Out of 9 crystals of space group P-3m1 that contain tin, I wanted one whose maximum zone-centre phonon frequency without LO shift came to 164.94 cm⁻¹ within 3.00 cm⁻¹. I ran PBE calculations in CP2K 2026.2, one candidate after another.

For each candidate, the mean nearest-neighbour distance from earlier calculations is shown in the table.

```
candidate,mean nearest-neighbour distance (Å)
AuPdSn2,2.820
CuAuSn2,2.730
ZnSn2Se3,2.892
AuSn2Sb,2.982
SnPb2Se3,3.080
InAuSn2,2.935
AgAuPd6Sn4,2.785
Sn2PbSe3,3.055
Ge3Sn,2.544
```

I relied on a trend seen in earlier results for crystals of space group P-3m1 that contain tin: a larger mean nearest-neighbour distance mostly came with a lower maximum zone-centre phonon frequency without LO shift. The first candidate was InAuSn2, and its maximum zone-centre phonon frequency without LO shift came out as 123.00 cm⁻¹. The result fell short, so the next pick was AgAuPd6Sn4, which has a smaller mean nearest-neighbour distance (2.785 Å). That gave 166.83 cm⁻¹. Since that was close enough to 164.94 cm⁻¹, this crystal was the one sought.